The aim is to find, among 13 crystals that contain titanium, a crystal whose Debye temperature is 370.42 K within 10.00 K. We calculate one candidate after another, using PET-OMat-S in UPET. The mean atomic mass of each candidate is already known and is listed below.

| candidate | mean atomic mass (u) |
|---|---|
| TiMnRhGe (F-43m) | 69.59 |
| TiAs (P6_3/mmc) | 61.39 |
| Ti5Al10Co (P4mm) | 35.51 |
| TiAlRu6 (Pmm2) | 85.16 |
| ZrHfTiAlN (Amm2) | 71.71 |
| Ca2TiRuO6 (P4/mmm) | 32.51 |
| ZrTiW2Si4 (Pmm2) | 77.39 |
| TiMoN2 (P312) | 42.96 |
| TiAl2BiO6 (R3) | 40.68 |
| Ti3WSi4 (Pmm2) | 54.97 |
| Ba2TiMoO6 (Fm-3m) | 51.45 |
| TiMoSi2 (Pmm2) | 50.00 |
| Ti2TaRu4W (P4/mmm) | 108.10 |

Previous results for crystals that contain titanium point to a simple trend, in which those with a higher mean atomic mass mostly have a lower Debye temperature. The choice of candidates follows this trend. Starting with Ti2TaRu4W, we get 255.89 K. To bring the result up, we choose TiAlRu6, whose mean atomic mass is lower at 85.16 u. The calculation gives 319.39 K. Going by a linear estimate through the last two results, the target lies at a mean atomic mass near 66.72 u. Among the remaining crystals, TiMnRhGe is closest with 69.59 u, and it gives 482.34 K. A linear estimate from the last two results places the target near a mean atomic mass of 80.28 u. The closest remaining candidate is ZrTiW2Si4, at 77.39 u, which gives 327.41 K. Drawing a straight line through the last two points, we expect the target at a mean atomic mass of roughly 75.22 u. ZrHfTiAlN, with 71.71 u, is nearest among those left. Its result is 444.55 K. After five runs, the search stops without finding the crystal. The rule behind the search places its mean atomic mass between 71.71 u and 77.39 u, and no candidate left untried has a value there. The nearest we came was ZrTiW2Si4, with 327.41 K.